Which of 12 crystals of two elements has a density of 3.632 g/cm³, within 0.200 g/cm³? To find out, I calculated the density of the candidates one at a time with r2SCAN+rVV10 in VASP 6.6.1.

The mean atomic mass is already known for every candidate and is listed below:

```
candidate     structure  mean atomic mass (u)
ZrIn3        Cu3Au type                   109
HfSe2         CdI2 type                   112
CaRh2       cubic Laves                    82
HfPt          CsCl type                   187
Ge3C               P3m1                    57
WSe3             P4/nmm                   105
CoCl2              R-3m                    43
ZrC           rock salt                    52
SnO2               Pbcn                    50
Cs2Te      antifluorite                   131
AlN               P-6m2                    20
VTe2          CdI2 type                   102
```

In earlier results for crystals of two elements, the mean atomic masses and densities mostly rise together, a higher mean atomic mass going with a higher density. I used this when choosing among the candidates.

1. I began with AlN, whose density came out as 2.881 g/cm³.
2. As the value was too low, I moved to CoCl2, whose mean atomic mass of 43 u is higher. It gave 3.530 g/cm³.

This is the crystal I was looking for, so the search ends here.